Target: a band gap of 4.469 eV for SiGeO4 (Cmmm), within 0.030 eV. Setting to vary: biaxial strain in the (001) plane. Each value is calculated with HSE03 in VASP 6.6.1. Before these calculations, the structures had been relaxed with PBEsol. The setting is limited to a fixed set. It can take -2, -1, 0, +1 and +2 %, and nothing in between.

Starting at -2 % gives 4.993 eV. The first run used the setting at one end of the range, and its value came out too high. Only settings on one side remain, so -1 % is next. It gives 4.831 eV. Draw a straight line through the last two points. It hits the target near +1.2 %. The next run is at +1 % and gives 4.537 eV. The value moved the right way. It is still short of the target. At +2 %, further on, it is 4.411 eV. We stop here with no setting found. The results for +1 % and +2 % lie on either side of 4.469 eV, and no setting lies between them. Both miss the tolerance. The closest result is 4.411 eV, from +2 %. The target would be reached at about +1.5 % on a straight line.